### Screening crystals that contain strontium for a chosen effective electron mass

Goal: among 8 crystals that contain strontium, a crystal with an effective electron mass of 0.85 mₑ (within 0.02 mₑ). Each candidate was run singly with PBEsol in ABINIT 10.8.3. Earlier calculations had given the minimum direct gap for every candidate. These values are listed below.

```
candidate           minimum direct gap (eV)
BaSrTi2O6 (Amm2)                      2.049
SrTiO3 (Imma)                         1.990
Sr2CaWO6 (Pmmn)                       2.907
BaSrHfTiO6 (Pmmm)                     2.518
Sr2PbO4 (I4/mmm)                      1.772
SrPb2P2O8 (R-3m)                      3.959
Sr2TiPbO6 (P4mm)                      1.402
Sr2HfPbO6 (P4/mmm)                    1.246
```

Earlier results for crystals that contain strontium showed that those with a larger minimum direct gap mostly had a larger effective electron mass. This guided the choice of candidates. Run 1 was on Sr2CaWO6. The effective electron mass came to 1.24 mₑ. Result too high. Moved to a smaller minimum direct gap with Sr2PbO4 (1.772 eV): 0.39 mₑ. A linear estimate gave a minimum direct gap of about 2.386 eV for the target. Among the remaining crystals, BaSrHfTiO6 (2.518 eV) came nearest. It gave 0.61 mₑ. The search ended without a match. The results so far and the rule guiding the search indicated that the wanted crystal should have a minimum direct gap between 2.518 eV and 2.907 eV, but none of the untried candidates fell in that range. The closest result was that of BaSrHfTiO6, at 0.61 mₑ.